## Adjusting the shear strain between [100] and [001] to reach a target minimum direct gap in Si9C (I-4)

Here it is shown how the shear strain between [100] and [001] can be found at which the minimum direct gap of Si9C (I-4) equals 0.90 eV to within 0.01 eV. Each run is a calculation with PBEsol in VASP 6.6.1. It should be kept in mind that runs are possible at 0, +1.5, +3 and +4.5 % and at no other settings.

The search is started at 0 %, where 0.99 eV is obtained. The search was started at an extreme setting, and the result came out too high. Only one direction is left open. With +3 %, the next run yields 0.90 eV. The result is close enough to the target, 0.90 eV, and no further runs are needed. In total, two runs were made.